Which share of O replaced by S gives Zn3CdO4 (Amm2) a lattice parameter a of 3.5222 Å, within 0.0300 Å? Runs with SevenNet-l3i5 in SevenNet 0.13.0 are used to find it. Runs are available only at 0, 25, 50, 75 and 100 %.

Starting at 100 %, the calculation gives 3.9502 Å.

The starting setting was the most extreme one available. Its value exceeded the target. Settings on the far side do not exist, so the search moved the other way. With 75 %, the value is 3.7736 Å.

A straight line through the last two runs reaches the target at about 39 %. The nearest available setting is 50 %. It gives 3.6534 Å.

From a straight line through the last two runs, the target lies at about 23 %. At 25 %, the nearest setting, the result is 3.5088 Å.

The target of 3.5222 Å is reached within the tolerance. The search ends here after four runs.

The table below lists all runs described above, in the order in which they were made.

```
share replaced (%)	a (Å)
100	3.9502
75	3.7736
50	3.6534
25	3.5088
```